Using r2SCAN in VASP, we determine the strain along [001] under uniaxial stress at which SiGe3 (P-4m2) attains a volume per atom of 22.38 Å³, to within 0.03 Å³. We compute this quantity only at 0, +1.5, +3 and +4.5 %.

The search begins at +4.5 %, which yields 22.55 Å³.
With the current value too high, we turn to +3 %, because stretching a crystal usually gives it more volume. This run yields 22.37 Å³.
With this value inside the tolerance around the target of 22.38 Å³, the search concludes.
Interpolating between the runs places a value of exactly 22.38 Å³ at about +3.08 %.